# A search among crystals that contain tungsten for a given formation energy

We searched among 10 crystals that contain tungsten for one with a formation energy of −0.722 eV/atom, within 0.080 eV/atom, calculating the formation energy with PBEsol in VASP 6.6.1 for one candidate at a time. As a guide to the search, the table below lists the mean atomic mass of each candidate, which is already known.

<table>
<tr><th>candidate</th><th>structure</th><th>mean atomic mass (u)</th></tr>
<tr><td>Rh3W</td><td>P6_3/mmc</td><td>123.1</td></tr>
<tr><td>Nb3W</td><td>P4/mmm</td><td>115.6</td></tr>
<tr><td>ZrTiW2C4</td><td>C2/m</td><td>69.4</td></tr>
<tr><td>ZrNbWC3</td><td>P3m1</td><td>67.3</td></tr>
<tr><td>RuW7</td><td>Im-3m</td><td>173.5</td></tr>
<tr><td>WSO6</td><td>Cmmm</td><td>39.0</td></tr>
<tr><td>MgHgW2O8</td><td>P2</td><td>60.0</td></tr>
<tr><td>Ru12WMo3</td><td>Pmm2</td><td>105.3</td></tr>
<tr><td>Sr5W5Si6</td><td>Cm</td><td>95.4</td></tr>
<tr><td>TiWO4</td><td>Pmmm</td><td>49.3</td></tr>
</table>

The choice of candidates was guided by earlier results for crystals that contain tungsten, in which a higher mean atomic mass mostly goes together with a higher formation energy.

1. We began with Sr5W5Si6, for which the calculation yields 0.207 eV/atom.
2. This is above the target, so we turned to a crystal with a lower mean atomic mass, namely MgHgW2O8 (60.0 u), which gives −2.027 eV/atom.
3. A straight line through the last two results puts the target at a mean atomic mass of about 80.7 u. Of the candidates left, ZrTiW2C4 comes nearest, with 69.4 u. It gives −0.487 eV/atom.
4. Going by a linear estimate through the last two results, the target lies at a mean atomic mass near 68.0 u. Among the remaining crystals, ZrNbWC3 is closest with 67.3 u, and it gives −0.509 eV/atom.

The search does not yield a crystal with the desired properties. On the basis of the results already in hand and the rule that directed the choice of candidates, such a crystal would have a mean atomic mass from 60.0 u to 67.3 u, but none of the untried candidates lies in this range. The nearest approach to it came from ZrNbWC3, with −0.509 eV/atom.